The pressure at which the volume per atom of Sc2Ni2SnTe (R3m) reaches 17.545 Å³, within 0.060 Å³, is sought by calculations with PBEsol in VASP. Calculations can be carried out at 0, 3, 6 and 9 GPa and at no other settings.

The search is started at 0 GPa, where 18.484 Å³ is obtained. Because pressure lowers the volume per atom, and the value so far is too high, the search was moved to 6 GPa. A value of 17.582 Å³ was found. The tolerance is met, and the search is concluded after two runs.